Searching crystals that contain cobalt for a given volume per atom

A volume per atom of 11.71 Å³, to within 0.40 Å³, is wanted from among 8 crystals that contain cobalt. The volume per atom is worked out in VASP with PBE, one crystal at a time. The mean atomic mass of each candidate is already known and is listed below.

| candidate | structure | mean atomic mass (u) |
|---|---|---|
| BaTl2Co3Pb4 | Cmcm | 155.2 |
| LaCo3Sn7 | R-3c | 104.2 |
| Al2CoPtMo12 | Fm-3 | 91.2 |
| NdTm2Co11C4 | P6/mmm | 65.5 |
| CaFeCoAs2 | I-4m2 | 60.9 |
| CoAu2Sn | P-6m2 | 142.9 |
| CrCoB8 | C2/m | 19.7 |
| CoNiPBr | P3m1 | 57.1 |

Earlier results suggest a rule for crystals that contain cobalt. Those with a higher mean atomic mass mostly show a larger volume per atom, and the next candidate is picked accordingly. For CoAu2Sn, the first candidate, the volume per atom is 20.36 Å³. Above the target, so the search moves to a lower mean atomic mass. NdTm2Co11C4, with 65.5 u, gives 11.57 Å³. This is the crystal in question, and the search ends.